### Crystals that contain gallium: selection by formation energy

Task: find which of 10 crystals that contain gallium has a formation energy of -0.459 eV/atom, within 0.060 eV/atom. The formation energy is calculated for one candidate at a time with LDA in CP2K. For each candidate, the mean nearest-neighbour distance from earlier calculations is as follows.

| candidate | structure | mean nearest-neighbour distance (Å) |
|---|---|---|
| GaCuO2 | P6_3/mmc | 1.8727 |
| Al2GaB3N6 | P31m | 1.6342 |
| AlGa3Sb4 | P3m1 | 2.6235 |
| AlGaInN3 | P3m1 | 1.9376 |
| Ga4InSbAs4 | R3m | 2.4700 |
| ScAlGaN3 | Cm | 1.9169 |
| AlGa2InO6 | R3 | 1.9232 |
| YScGa2N4 | P2/m | 2.1733 |
| Ga2In2Sb3P | Amm2 | 2.5598 |
| AlGa5P6 | P31m | 2.3382 |

Among crystals that contain gallium, a larger mean nearest-neighbour distance has mostly gone with a higher formation energy in earlier results, and the search uses this to choose the next candidate.

Starting with ScAlGaN3, the calculated formation energy is -1.477 eV/atom. Below target. The next candidate, AlGa5P6, has a larger mean nearest-neighbour distance of 2.3382 Å and returns -0.454 eV/atom. The search ends here with this crystal. Total: two runs.